### Which pressure gives MoSi2 (I4/mmm) the c-axis product of resistivity and mean free path we want

For MoSi2 (I4/mmm), I searched for the pressure that gives a c-axis product of resistivity and mean free path of 41.3 ×10⁻¹⁶ Ω m², within 0.3 ×10⁻¹⁶ Ω m². The runs used PBEsol in the unnamed plane-wave code. Any run would have to use one of 0, 3, 6 and 12 GPa.

The first run, at 0 GPa, gives 42.1 ×10⁻¹⁶ Ω m². Since the first run already used a setting at the end of the range, there was nowhere to go but back. Its value had been too high. I moved to 3 GPa. That run gives 40.8 ×10⁻¹⁶ Ω m². I ran out of settings to try. The target of 41.3 ×10⁻¹⁶ Ω m² is bracketed by 0 GPa and 3 GPa, which sit next to each other. Neither result is close enough. The best available is 3 GPa, at 40.8 ×10⁻¹⁶ Ω m². Drawing a straight line between the two results, the target would fall at about 1.8 GPa.